# Target minimum direct gap for SnC (zinc blende): a search over the thickness of a hydrogen-capped film with (110) faces

To find the thickness of a hydrogen-capped film with (110) faces for which the minimum direct gap of SnC (zinc blende) is 2.263 eV (within 0.080 eV), I ran a series of PBE calculations in GPAW. The structures used here are those obtained from an earlier relaxation with PBEsol. Only 3.6, 5.3, 7.1 and 8.9 Å can be used as settings.

The first run, at 8.9 Å, gives 1.989 eV. The value from the first run, taken at an end of the range, was too low. The settings left to try all lie on the same side of it. Of these, 5.3 Å is next, with a result of 2.683 eV.

Since the results at 5.3 Å and 8.9 Å bracket the target, the next run was at 7.1 Å, between the two. It yields 2.298 eV. This is within the tolerance of the target, so I stopped the search here.